## Selecting a crystal from crystals of space group Pmmm that contain ruthenium by its lattice parameter a

The target is a lattice parameter a of 3.5278 Å, within 0.0300 Å, and the candidates are 11 crystals of space group Pmmm that contain ruthenium. Calculations with PBE in SIESTA 5.4.2 are run for one candidate after another. The search is guided by the mean atomic mass, which is known for each candidate and listed here.

| candidate | mean atomic mass (u) |
|---|---|
| NiPtIrRu | 136.8 |
| NiPtRhRu | 114.4 |
| CoNiPtRu | 103.4 |
| TiCoRhRu | 77.7 |
| NiCuRu2 | 81.1 |
| TiTaCo2Rh2Ru2 | 94.3 |
| Hf2RuSiN4 | 67.8 |
| CoNiPdRu | 81.3 |
| TiIr2RuO8 | 55.1 |
| TaCoRhRu | 111.0 |
| NiPdPtRu | 115.3 |

The choice of candidates is guided by earlier results for crystals of space group Pmmm that contain ruthenium: there, a higher mean atomic mass mostly comes with a larger lattice parameter a.

For the first candidate, Hf2RuSiN4, the calculation gives 3.0207 Å. Since the value is too low, a candidate with a higher mean atomic mass is chosen next. This is TiTaCo2Rh2Ru2, whose mean atomic mass is 94.3 u, and its result is 3.7320 Å. By a straight line through the two latest results, the target lies near a mean atomic mass of 86.7 u. So next is CoNiPdRu, at 81.3 u: 3.5289 Å. The search is complete after three runs, because this crystal matches the target within the tolerance.